## Selecting the biaxial strain in the (11-20) plane for a given mean nearest-neighbour distance in LiAlO2 (R-3m)

The aim is to determine the biaxial strain in the (11-20) plane at which the mean nearest-neighbour distance of LiAlO2 (R-3m) reaches 1.9416 Å to within 0.0010 Å. The question is addressed through calculations with r2SCAN in VASP 6.6.1. Runs were possible at -0.8, 0, +0.8 and +1.6 % only, and the discussion below is confined to these settings.

The first calculation, at 0 %, gives 1.9551 Å.

At -0.8 %, the calculation gives 1.9409 Å. This setting was selected because the preceding value was too high and because stretching a crystal usually moves its atoms apart.

This lies within the tolerance, and the search therefore ends after two runs.

Between the runs, interpolation gives about -0.761 % as the setting at which the value would be exactly 1.9416 Å.